## A target ionisation energy among films that contain selenium

Question: which of 8 films that contain selenium has an ionisation energy of 5.63 eV, within 0.02 eV? We calculate the ionisation energy with PBE in GPAW 26.7.0, one candidate at a time. Here is the band gap of each candidate, known from earlier calculations:

| candidate | crystal structure | film | band gap (eV) |
|---|---|---|---|
| Cd6TeSe2S3(10-10) | P31m | 13.0 Å | 1.26 |
| Cd5Se2S3(010) | Cm | 6.4 Å | 1.61 |
| Zn3Se2S(10-10) | P6_3mc | 10.3 Å | 1.72 |
| Zn2Cd3TeSe4(010) | Cm | 8.6 Å | 1.47 |
| Cd2SeS(11-20) | R3m | 8.6 Å | 1.49 |
| CuAgGeSe3(010) | Cm | 8.2 Å | 0.60 |
| Zn3CdHg2Se6(010) | Cm | 19.0 Å | 0.67 |
| SrAgSeF(100) | P4/nmm | 8.4 Å | 0.77 |

Among films that contain selenium, a larger band gap has mostly gone with a higher ionisation energy in earlier results, so the search uses that.

First candidate: Zn3Se2S(10-10). Its ionisation energy comes out at 5.69 eV.

Too high, so we go to a smaller band gap: Cd5Se2S3(010) (1.61 eV), which gives 5.79 eV.

Cd5Se2S3(010) went the wrong way, against the rule of thumb. The band gap does not decide everything. We continue. Since that is too high, we pick a crystal with a smaller band gap, namely Cd2SeS(11-20) at 1.49 eV. It gives 5.87 eV.

The result for Cd2SeS(11-20) moved away from the target, against the rule of thumb. So the band gap is not all that counts. The search goes on. Since that is too high, we pick a crystal with a smaller band gap, namely Zn2Cd3TeSe4(010) at 1.47 eV. It gives 5.63 eV.

So this is the crystal we were looking for.